### Finding a crystal of the desired static permittivity among crystals that contain barium

The question was which of 9 crystals that contain barium had a static permittivity of 32.1, within 2.0. The static permittivity was calculated with PBE in VASP, one candidate at a time. The table below lists the band gap of the candidates, taken from earlier calculations.

```
candidate           band gap (eV)
Ba2TaGaO6 (P4/mmm)           1.24
BaBrF (P4/nmm)               4.86
Ba2ScNbO6 (Fm-3m)            2.73
Ba2O3 (I4_1md)               2.96
BaSrTiPbO6 (Pmm2)            1.18
BaReH9 (P6_3/mmc)            3.85
BaNa2MgP2O8 (P-3)            5.05
Ba4SnPbO8 (Cmmm)             1.63
BaScAlB2O7 (R3)              4.53
```

For crystals that contain barium, earlier work had found that the static permittivity tended to be lower when the band gap was larger. This served as a guide in choosing candidates.

The search began with BaScAlB2O7, which gave 6.6.

This was too low, so a crystal with a smaller band gap was taken next: Ba2O3, whose band gap was 2.96 eV. It gave 21.5.

A straight line through the two most recent results met the target at a band gap of about 1.84 eV. Since Ba4SnPbO8 came nearest with 1.63 eV, it was taken next and gave 27.6.

Since the result was too low, the search moved to Ba2TaGaO6, a crystal with a smaller band gap of 1.24 eV. Its value was 83.5.

At this stage the search was ended, having found no crystal that met the requirement. The guiding rule, applied to the results so far, called for a band gap between 1.24 eV and 1.63 eV. The untried candidates were examined and none lay within those bounds. Ba4SnPbO8 had given the nearest result, with 27.6.